Selection of a crystal from crystals that contain carbon by its elastic constant C11

We search among 11 crystals that contain carbon for a crystal with an elastic constant C11 of 223.6 GPa, within 10.0 GPa. We calculate the elastic constant C11 for one candidate at a time with SevenNet-0 in SevenNet.

For each candidate, the volume per atom is known from earlier calculations, as the following table shows.

| candidate | structure | volume per atom (Å³) |
|---|---|---|
| Nb2CN | P4/mmm | 11.186 |
| ZrTaC2 | P4/mmm | 12.069 |
| Gd3TiC | Pm-3m | 25.101 |
| ScZrC2 | R-3m | 13.197 |
| SnC | zinc blende | 16.443 |
| TaNbC | R3m | 14.217 |
| Ti3VC4 | Pm-3m | 9.893 |
| TaSiC2 | P3m1 | 12.196 |
| TaNb2C3 | P-3m1 | 11.382 |
| Nb6CN2 | P-31m | 14.024 |
| Sr6SeCN2 | P4/mmm | 26.011 |

The choice of candidates follows a trend seen in earlier results for crystals that contain carbon. In these, a larger volume per atom usually comes with a lower elastic constant C11. The search begins with Gd3TiC, which yields 124.0 GPa. Since the result is too low, the next candidate has a smaller volume per atom. SnC (16.443 Å³) gives 220.7 GPa. With this result inside the tolerance, the search identifies this crystal and concludes after two runs.